The question is which of 15 crystals that contain hydrogen has a density of 3.128 g/cm³, within 0.200 g/cm³. Candidates were calculated one after another with r2SCAN+rVV10 using the unnamed plane-wave code. The candidates are listed below together with their known mean atomic mass.

| candidate | mean atomic mass (u) |
|---|---|
| SrSiH6 (P4/mmm) | 15.22 |
| MgH2 (CdCl2 type) | 8.77 |
| ScTlH6 (Pm-3) | 31.92 |
| ScAlH6 (R-3) | 9.75 |
| CaSiH6 (R-3) | 9.28 |
| Li2TlH3 (R-3m) | 36.88 |
| CsH (rock salt) | 66.96 |
| BaH2 (P-3m1) | 46.45 |
| LuH2 (fluorite) | 59.00 |
| BaTeH6 (R-3) | 33.87 |
| SnH2 (rutile) | 40.24 |
| CsAsH4 (P4/mmm) | 35.31 |
| BaTeH6 (Fm-3m) | 33.87 |
| GeSnH6 (R-3m) | 24.67 |
| BaAlSiH (P3m1) | 48.35 |

Earlier results for crystals that contain hydrogen show that those with a higher mean atomic mass mostly have a higher density. This relation was used to guide the choice of candidates.

1. The calculation for ScAlH6, taken first, gave 2.243 g/cm³.
2. As the value fell short of the target, GeSnH6, whose mean atomic mass is higher at 24.67 u, was calculated next and gave 4.348 g/cm³.
3. A straight line through the last two results places the target at a mean atomic mass of about 16.02 u. Of the remaining candidates, SrSiH6 comes nearest (15.22 u), and it gave 3.208 g/cm³.

The search was accordingly concluded, this crystal being the one that was looked for.